## Crystals that contain copper: selection by maximum zone-centre phonon frequency without LO shift

Among 9 crystals that contain copper, we look for one with a maximum zone-centre phonon frequency without LO shift of 294 cm⁻¹ ± 1 cm⁻¹. Candidates are calculated one by one with EAM in LAMMPS 22 Jul 2025. Table: mean nearest-neighbour distance for each candidate, from earlier calculations.

<table>
<tr><th>candidate</th><th>mean nearest-neighbour distance (Å)</th></tr>
<tr><td>NiCu (R-3m)</td><td>2.51</td></tr>
<tr><td>Al10CuPt4 (I4/mmm)</td><td>2.54</td></tr>
<tr><td>Co3Ni3Cu2 (P-4m2)</td><td>2.51</td></tr>
<tr><td>Ni3CuAg2 (P3m1)</td><td>2.59</td></tr>
<tr><td>Co3NiCu2 (Cm)</td><td>2.50</td></tr>
<tr><td>AlCo3Cu4 (P3m1)</td><td>2.52</td></tr>
<tr><td>NiCu2Pt (Pmm2)</td><td>2.51</td></tr>
<tr><td>CuAg (CsCl type)</td><td>2.68</td></tr>
<tr><td>Co2Ni3Cu3 (P4mm)</td><td>2.50</td></tr>
</table>

Since earlier results for crystals that contain copper mostly pair a larger mean nearest-neighbour distance with a lower maximum zone-centre phonon frequency without LO shift, the search is guided by the mean nearest-neighbour distance.

For AlCo3Cu4, the first candidate, the maximum zone-centre phonon frequency without LO shift is 303 cm⁻¹. The result is above the target. A larger mean nearest-neighbour distance is needed, so Al10CuPt4 (2.54 Å) comes next and gives 294 cm⁻¹. This matches the target of 294 cm⁻¹, so this crystal is the one sought. The search ends after two runs.